The question is at which pressure the mean nearest-neighbour distance of WS3 (P4/nmm) reaches 2.2079 Å, within 0.0005 Å. Calculations with PBE+D3(BJ) in GPAW are used to answer it. The accessible settings are limited to 0, 0.5, 1 and 2 GPa.

At 0 GPa, the first calculation gives 2.2174 Å. So far the value is too high. The relevant fact is that pressure usually brings the atoms closer together. Accordingly, 0.5 GPa is tried next. Its result is 2.2151 Å. The last two runs define a straight line that meets the target at roughly 2.07 GPa. The setting 2 GPa lies closest to this. It gives 2.2081 Å. This lies within the tolerance of the target, and the search ends.